# Reaching a target density in Au (hcp) by varying the biaxial strain in the (11-20) plane

Which biaxial strain in the (11-20) plane gives Au (hcp) a density of 19.014 g/cm³, within 0.006 g/cm³? We find out by calculation with PBE+D3 in CP2K 2026.2. Only the settings -1.6, -0.8, 0, +0.8 and +1.6 % are open to us.

The starting point is 0 %. There the value is 19.030 g/cm³. So far the value is too high. We know that stretching a crystal usually lowers its density. The search therefore moves to +1.6 %. The result is 18.872 g/cm³. The target is bracketed by 0 % and +1.6 %. A run at +0.8 %, inside that range, gives 19.015 g/cm³. This meets the target within the tolerance. The search took three runs. To hit exactly 19.014 g/cm³, interpolation suggests a setting of about +0.806 %.